Calculations with PBEsol in Quantum ESPRESSO 7.5 are used to determine the biaxial strain in the (001) plane at which the band gap of CdF2 (fluorite) comes to 2.79 eV, within a tolerance of 0.01 eV. The settings available for the runs are limited to -1.6, -0.8, 0, +0.8 and +1.6 %.

The search opens with a run at 0 %, and the result is 2.88 eV.

The value so far lies above the target. Since one run cannot show the direction to go, we try +1.6 % next and obtain 2.79 eV. Since this is within the tolerance, no further runs are needed, and the search ends after two runs.